**Which of the crystals of four elements has the wanted maximum zone-centre phonon frequency without LO shift?**

We search 10 crystals of four elements for a maximum zone-centre phonon frequency without LO shift of 441 cm⁻¹, within 20 cm⁻¹, calculating one candidate at a time with PET-OMat-S+D3(BJ) in UPET. The table lists the mean nearest-neighbour distance of every candidate, taken from earlier calculations.

```
candidate          mean nearest-neighbour distance (Å)
Mn2Cd4Te3Se3 (Pm)                                2.637
Sb6Te4Se3S2 (Cm)                                 2.869
GaIn5As5P (P3m1)                                 2.576
Ga4SbAsP2 (Pm)                                   2.407
Sb4Te3Se2S (Cm)                                  2.882
RbKLa2Se4 (C2/m)                                 3.098
Y6ScGaN8 (C2/m)                                  2.342
ScAlGa2N4 (Pm)                                   1.935
Al3In2AsP4 (R3m)                                 2.397
YSc2Al3N6 (Cm)                                   2.082
```

The choice follows a trend seen in earlier results for crystals of four elements. Those with a larger mean nearest-neighbour distance mostly have a lower maximum zone-centre phonon frequency without LO shift. We begin the search with GaIn5As5P and obtain 315 cm⁻¹. The value is too low. Next comes Al3In2AsP4, whose mean nearest-neighbour distance of 2.397 Å is smaller, and it gives 465 cm⁻¹. A linear estimate from the last two results points to a mean nearest-neighbour distance of about 2.426 Å. We take Ga4SbAsP2, at 2.407 Å the closest remaining candidate, and obtain 349 cm⁻¹. With a target of 441 cm⁻¹, the results and the search rule bound the mean nearest-neighbour distance below by 2.397 Å and above by 2.407 Å. No untried candidate lies within these bounds, so the search stops after three runs without a result. The closest result is that of Al3In2AsP4, 465 cm⁻¹.